Using UPET with PET-OMat-S, we search for the biaxial strain in the (100) plane giving ZrTiSi2 (P2_1/m) a mean nearest-neighbour distance of 2.4819 Å, within 0.0030 Å. Any run has to use one of -4.5, -3, -1.5 and 0 %.

A first run at 0 % returns 2.5486 Å. Next comes -3 %, chosen because stretching a crystal usually moves its atoms apart and the value so far is too high. This run gives 2.5064 Å. Linearly, the last two runs point to about -4.7 %. Running at -4.5 %, the nearest available, yields 2.4830 Å. That is close enough to the target of 2.4819 Å, and the search stops here.

Each of the runs just described is listed below, in the order in which it was made.

```
strain (%)  mean nearest-neighbour distance (Å)
0                                        2.5486
-3                                       2.5064
-4.5                                     2.4830
```